Among 10 crystals of the NiAs type, one with a minimum optical phonon frequency of 66.18 cm⁻¹, within 2.00 cm⁻¹, is sought. Each candidate gets its own PBE calculation in VASP.

The candidates, with volume per atom as known from earlier calculations:

| candidate | volume per atom (Å³) |
|---|---|
| TaP | 15.84 |
| CoSe | 14.84 |
| CoTe | 17.52 |
| PdBi | 23.26 |
| PtBi | 23.66 |
| RhBi | 21.62 |
| NiBi | 19.89 |
| NiSb | 17.63 |
| RhPb | 21.27 |
| CuSn | 19.38 |

For crystals of the NiAs type, earlier calculations found a lower minimum optical phonon frequency mostly where the volume per atom is larger. The next candidate is picked on that basis. A first calculation for NiBi gives 90.08 cm⁻¹. That is too high, so the next candidate should have a larger volume per atom: PdBi, with 23.26 Å³, which gives 84.65 cm⁻¹. The value lies above the target. A larger volume per atom is called for, and PtBi, at 23.66 Å³, gives 66.84 cm⁻¹. Close enough to 66.18 cm⁻¹, so this crystal is the one looked for.